**Finding a target transverse speed of sound among crystals that contain barium**

The question here was which of the 13 crystals that contain barium reaches a transverse speed of sound of 3.537 km/s to within 0.100 km/s. I used r2SCAN in VASP 6.6.1 and calculated the candidates one after the other.

For every candidate the mean atomic mass was known beforehand, as shown in the table.

```
candidate,structure,mean atomic mass (u)
Ba2InSbO6,P4/mmm,61
BaGeO3,cubic perovskite,52
BaPbO3,cubic perovskite,79
Ba2ZrTiO6,P4mm,51
BaSiO3,cubic perovskite,43
BaSnO3,cubic perovskite,61
BaCrO3,cubic perovskite,47
Ba2Ag2BiSb,P-6m2,137
BaS2,C2/c,67
BaTiO3,cubic perovskite,47
BaCaZr2O6,P4/mmm,46
Ba3GeO,Pm-3m,100
Ba2Si,antifluorite,101
```

I chose the next candidate based on earlier results for crystals that contain barium, where a higher mean atomic mass usually comes with a lower transverse speed of sound.

1. My first calculation was for BaSiO3, with a result of 4.601 km/s.
2. The value was too high. I therefore picked BaS2, with a higher mean atomic mass of 67 u, and got 1.971 km/s.
3. A straight line through the last two results puts the target at a mean atomic mass of about 53 u. Of the candidates left, BaGeO3 (52 u) comes nearest, and it gave 4.154 km/s.
4. To bring the result down, I went to Ba2InSbO6, which has a higher mean atomic mass (61 u). Its result was 3.499 km/s.

So this is the crystal I was searching for, and I stopped at this point.